**Search among crystals that contain indium for a given band gap**

Goal: among 11 crystals that contain indium, find one with a band gap of 0.853 eV within 0.090 eV. The band gap is computed with WC in Quantum ESPRESSO 7.5 for one candidate after another. Before these calculations, all structures had been relaxed with PBE. The table below gives the known mean atomic mass of each candidate.

```
candidate            mean atomic mass (u)
AlGa2InO6 (R3)                      37.72
YInN2 (P4/nmm)                      57.94
Zr2HfIn (Heusler)                  118.94
LuAlGaInO6 (Cm)                     48.25
GaInSb2 (R3m)                      107.02
In2O3 (Ia-3)                        55.53
In4AsP3 (Amm2)                      78.39
AlInCdO4 (R3m)                      45.46
YGa2InO6 (R3)                       43.92
Ga2InAsN2 (I-4m2)                   59.53
AlGa2InAs2N2 (P3m1)                 57.39
```

Earlier results for crystals that contain indium show that those with a higher mean atomic mass mostly have a smaller band gap. This relation guides the choice among the candidates. Starting with YGa2InO6, I obtain a band gap of 2.211 eV. That is too high, so the next candidate should have a higher mean atomic mass. I chose In4AsP3, whose mean atomic mass is 78.39 u. It gives 0.000 eV. A straight line through the last two points gives a target mean atomic mass of roughly 65.09 u. Among those left, Ga2InAsN2 is closest at 59.53 u, and its result is 0.000 eV. Below the target, so next comes AlInCdO4, whose mean atomic mass is lower at 45.46 u. It gives 0.819 eV. That is within tolerance of the target, so this is the crystal the search was for.